### Searching crystals that contain copper for a given maximum zone-centre phonon frequency without LO shift

The candidates are 13 crystals that contain copper. The goal is a maximum zone-centre phonon frequency without LO shift of 316 cm⁻¹, within 20 cm⁻¹. Each candidate is calculated separately with r2SCAN in the unnamed code. Each candidate has a mean nearest-neighbour distance from earlier calculations. These values are collected in the following table.

| candidate | structure | mean nearest-neighbour distance (Å) |
|---|---|---|
| Ti2CuAg | P4/mmm | 2.70 |
| TiAlCu | half-Heusler | 2.50 |
| ZnCu | CsCl type | 2.53 |
| SrCu2O3 | Cmmm | 2.01 |
| Al5CuWMo | P4/mmm | 2.66 |
| Ga2Cu2Se3S | C2 | 2.34 |
| AlCuAg | half-Heusler | 2.54 |
| Cu3Ag3Sn2 | P-6m2 | 2.79 |
| ScAlCu2SeS3 | P1 | 2.31 |
| CuPt2 | I4/mmm | 2.64 |
| ZnCu2O4 | I4_1/amd | 1.85 |
| Cu3TeS3Cl | R3m | 2.31 |
| CuAgRhIr | P3m1 | 2.66 |

For crystals that contain copper, earlier results show a trend. Where the mean nearest-neighbour distance is larger, the maximum zone-centre phonon frequency without LO shift is mostly lower. The choice of candidates follows this trend.

The search begins with ZnCu2O4, which gives a maximum zone-centre phonon frequency without LO shift of 696 cm⁻¹. The value exceeds the target. A crystal with a larger mean nearest-neighbour distance is chosen next: ZnCu, at 2.53 Å. It gives 208 cm⁻¹. From the two latest results, a linear estimate puts the target at a mean nearest-neighbour distance of 2.38 Å. The next candidate is Ga2Cu2Se3S, whose mean nearest-neighbour distance is 2.34 Å. The calculation gives 327 cm⁻¹. This crystal is the one that was looked for. The search ends here.